# Mean nearest-neighbour distance of Ba8As4H2O (I4/mmm) as a function of strain along [001] under uniaxial stress

Calculations with PBEsol in the unnamed plane-wave code determine the strain along [001] under uniaxial stress at which the mean nearest-neighbour distance of Ba8As4H2O (I4/mmm) comes to 2.805 Å, within 0.001 Å. The available settings are limited to -0.5, 0, +0.5 and +1 %.

The first run, at 0 %, gives 2.800 Å. So far the value was too low. The next setting, +1 %, lies on the side indicated by the fact that stretching a crystal usually moves its atoms apart. Its result was 2.815 Å. A straight line through the last two runs reaches the target at about +0.33 %. The nearest available setting, +0.5 %, gives 2.807 Å. Settings 0 % and +0.5 % are next to each other and their results enclose the target of 2.805 Å. Neither is close enough. The closer of the two is +0.5 %, at 2.807 Å. On a straight line between them, the target lies near +0.36 %.

The following table gives every run described above, in order of execution.

| strain (%) | mean nearest-neighbour distance (Å) |
|---|---|
| 0 | 2.800 |
| 1 | 2.815 |
| 0.5 | 2.807 |